At what biaxial strain in the (001) plane does the volume per atom of YHfRu2 (P4/mmm) come to 17.78 Å³, within 0.04 Å³? This is answered by calculations with PBE, carried out in GPAW 26.7.0. The settings covered by the runs are -3.6, -2.4, -1.2 and 0 %. No other settings can be checked with this data.

The first run, at -3.6 %, gives 17.54 Å³. The current value is too low, and stretching a crystal usually gives it more volume. The search therefore moves to -2.4 %, which gives 17.79 Å³. That lies close enough to the target of 17.78 Å³, so no further runs are needed.